We seek the share of Te replaced by Se at which the volume per atom of Bi2Sb2Te3S3 (Cm) reaches 27.7 Å³ within 0.1 Å³, using calculations with LDA in CP2K 2026.2. The accessible settings are limited to 0, 33.3, 66.7 and 100 %.

At 100 %, the first run yields 24.8 Å³.

The first run, at the limit of the available settings, gave too low a value. Only the settings on one side are left, and 66.7 % is tried next: 25.8 Å³.

A linear estimate from the last two runs puts the target at about 3 %. The nearest setting available is 0 %, which gives 27.7 Å³.

This is within tolerance of the target, and the search ends.